Exercise: at which biaxial strain in the (111) plane does the in-plane stress of CsPbBr3 (cubic perovskite) reach -0.372 GPa, within 0.040 GPa? We answer this with PBE calculations in GPAW. Consider only -2, -1, +1 and +2 %, since runs at any other setting are not possible here.

A first calculation at +2 % gives 0.393 GPa. With the value too high, the next setting is chosen on the side indicated by the fact that more stretching needs more tensile stress. This is -1 %, and the result is -0.198 GPa. Drawing a straight line through the last two results puts the target near -1.9 %. The closest setting available is -2 %. It gives -0.398 GPa. The result is within the tolerance of the target value, so no further run is needed. The search took three runs.